Screening crystals that contain indium by Debye temperature

Using SevenNet-0 in SevenNet, we calculate the Debye temperature of 11 crystals that contain indium one at a time until one reaches 162.60 K, within 20.00 K.

Below we list the mean atomic mass of the candidates, known beforehand.

| candidate | mean atomic mass (u) |
|---|---|
| ScAlGaInO6 (Cm) | 35.2 |
| AlInS3 (R3c) | 47.6 |
| InNi2Sb (P-6m2) | 88.5 |
| Sc3In2N5 (C2/m) | 43.5 |
| AlGa2In3N6 (Cm) | 49.6 |
| In4Sb2AsP (R3m) | 101.1 |
| ScInN2 (Pmmn) | 46.9 |
| InSb (wurtzite) | 118.3 |
| InAg2Au (P3m1) | 131.9 |
| InAuSn (P4/nmm) | 143.5 |
| Ba2NbInO6 (Amm2) | 57.8 |

Earlier results on crystals that contain indium point to a trend: where the mean atomic mass is higher, the Debye temperature is mostly lower. This trend guides the choice.

First we calculate InAuSn, which gives a Debye temperature of 89.91 K.

The result falls short, so we pick InSb, whose mean atomic mass is lower at 118.3 u. We obtain 155.52 K.

So this is the crystal we want. The search takes two runs in total.